The search covers 13 point defects in crystals that contain tin and looks for a change in volume per atom of −1.518 % within 0.100 %. Each candidate is calculated in turn with PBE+D3(BJ) in GPAW 26.7.0. Earlier calculations give the distance to the site's neighbours of each candidate:

```
candidate    crystal structure                                             defect  mean distance to neighbours (Å)
TiSn3Se8                 P-3m1                         In-doped, cell of 36 atoms                            2.734
TiSnTeS3                  P3m1  16.7% P, −0.5% biaxial strain in the (0001) plane                            2.653
HfSnSe4                  P-3m1                         Cl-doped, cell of 24 atoms                            2.683
Sn4Se3S5                  P3m1                                           8.33% Bi                            2.829
TiNbSn2S8                 P3m1                         Bi-doped, cell of 36 atoms                            2.677
Sn2TeS3                   P3m1                         Se-doped, cell of 24 atoms                            2.695
GeSnS4                    P3m1                         In-doped, cell of 24 atoms                            2.583
ZrSnS4                    P3m1                                           12.5% As                            2.819
GeSn4Se5S5                P3m1                                             25% Bi                            2.831
Sn3Se4S2                  P3m1                                           6.25% Bi                            2.859
Ti2Sn2Te3S5                 Pm                                             20% Cl                            2.763
Sn2TeSeS2                 P3m1                                             25% As                            2.750
CdSn5O6                     Pm                                            16.7% N                            2.198
```

In earlier results on point defects in crystals that contain tin, distances to the site's neighbours and changes in volume per atom mostly rise together, a larger distance to the site's neighbours going with a larger change in volume per atom. The search relies on this.

ZrSnS4 with 12.5% As comes first and gives 0.086 %.

This is too high, so the next candidate has a smaller distance to the site's neighbours: TiSnTeS3 with 16.7% P, with 2.653 Å. It gives −0.134 %.

To lower the result, In-doped GeSnS4 is tried, with a smaller distance to the site's neighbours of 2.583 Å. It gives −1.208 %.

Since the value is too high, the next candidate is CdSn5O6 with 16.7% N, whose distance to the site's neighbours is smaller (2.198 Å). Result: −1.533 %.

The target is met by CdSn5O6 with 16.7% N with −1.533 %, after four runs.